At which biaxial strain in the (0001) plane does the in-plane stress of LiAlO2 (R-3m) come to -5.30 GPa, within 0.50 GPa? Calculations with WC in SIESTA answer this. Runs are possible at -1, -0.5, +0.5 and +1 % only.

At -0.5 %, the first calculation gives -2.42 GPa. The value so far is too high. Since more stretching needs more tensile stress, the search moves to -1 %, which gives -4.98 GPa. This meets the target of -5.30 GPa within the tolerance, so no further run follows.